To find a crystal among 9 crystals of space group C2/m with a volume per atom of 32.417 Å³, within 0.700 Å³, the candidates were calculated one by one with PBE, using Quantum ESPRESSO 7.5.

The following table lists the known mean atomic mass of each candidate.

<table>
<tr><th>candidate</th><th>mean atomic mass (u)</th></tr>
<tr><td>NiCu5</td><td>62.7</td></tr>
<tr><td>HfW3Mo2N6</td><td>83.8</td></tr>
<tr><td>MgSnO3</td><td>38.2</td></tr>
<tr><td>Sn6Te3Se2S</td><td>107.1</td></tr>
<tr><td>Al3Ag</td><td>47.2</td></tr>
<tr><td>Ba2SO5</td><td>48.3</td></tr>
<tr><td>Pb5Te2Se3</td><td>152.8</td></tr>
<tr><td>YSc2Al3N6</td><td>28.7</td></tr>
<tr><td>Ga2Pt3Sb2</td><td>138.3</td></tr>
</table>

Earlier results for crystals of space group C2/m showed that those with a higher mean atomic mass mostly had a larger volume per atom, and this guided the choice of candidates.

The first candidate was Ba2SO5, whose volume per atom came out as 18.692 Å³. To bring the value up, the search moved to a higher mean atomic mass: Ga2Pt3Sb2, with 138.3 u, gave 20.470 Å³. The result was too low. A candidate with a higher mean atomic mass was therefore chosen, Pb5Te2Se3 at 152.8 u, and it gave 32.034 Å³. The search therefore ended with this crystal, which came within the tolerance of the target.